The aim of this part is to find the biaxial strain in its plane at which the film height of Ge2Sn2Se5S3 (single layer) reaches 3.12 Å, to within 0.01 Å, using PBEsol calculations in VASP 6.6.1. Only the settings -2.4, -1.2, 0, +1.2 and +2.4 % were available for the runs.

A first run was made at +2.4 % and gave 3.07 Å. A value below the target was obtained in the first run, which used a setting at one end of the range. The search is therefore continued on the one remaining side, with +1.2 %. The result is 3.09 Å. The last step went in the right direction but not far enough, so the next run was made further on at 0 %, which gives 3.12 Å. Since this result lies within the tolerance, the search was complete after three runs.